The goal is to find, among 17 crystals of space group P6_3/mmc, one with a maximum zone-centre phonon frequency without LO shift of 276.8 cm⁻¹ to within 20.0 cm⁻¹. We compute the maximum zone-centre phonon frequency without LO shift candidate by candidate, using PET-OMAD-S in UPET.

Here is the volume per atom for every candidate, taken from earlier calculations:

| candidate | volume per atom (Å³) |
|---|---|
| Li9Ge4 | 15.2 |
| InAuO2 | 14.6 |
| SrHCl | 19.2 |
| BaAgBi | 32.1 |
| InGeB | 18.6 |
| NaNbS2 | 17.5 |
| AlW4C3 | 11.9 |
| BaTaTe3 | 30.6 |
| TaC | 12.9 |
| GaAuO2 | 11.9 |
| AlInO3 | 10.9 |
| Nb2SiAs | 17.2 |
| BaNiS3 | 20.3 |
| Mn3Ir | 11.2 |
| CuScO2 | 12.5 |
| Sc2Al | 20.6 |
| BaLiSb | 30.8 |

So for crystals of space group P6_3/mmc, earlier results say the volume per atom and the maximum zone-centre phonon frequency without LO shift mostly move in opposite directions. A larger volume per atom tends to mean a lower maximum zone-centre phonon frequency without LO shift, and we pick on that basis. The search opens with TaC, with a maximum zone-centre phonon frequency without LO shift of 687.0 cm⁻¹. That is too high, so a crystal with a larger volume per atom comes next: Sc2Al, with a volume per atom of 20.6 Å³. It gives 296.2 cm⁻¹. So the search is over, since this crystal is the one being looked for.